### Locating the biaxial strain in the (10-10) plane that yields a desired volume per atom for BaAu2 (P6/mmm)

Using the unnamed code with r2SCAN, we search for the biaxial strain in the (10-10) plane that brings the volume per atom of BaAu2 (P6/mmm) to 28.676 Å³ within 0.030 Å³. Runs can be carried out only at -1, -0.5, 0, +0.5 and +1 %, with no intermediate settings.

The search begins at +0.5 %, with a result of 28.540 Å³.

The value obtained so far is too low. It is known that stretching a crystal usually gives it more volume, so the search moves to +1 % and obtains 28.679 Å³.

This value falls inside the tolerance, which concludes the search.

Linear interpolation places exactly 28.676 Å³ at roughly +0.989 %.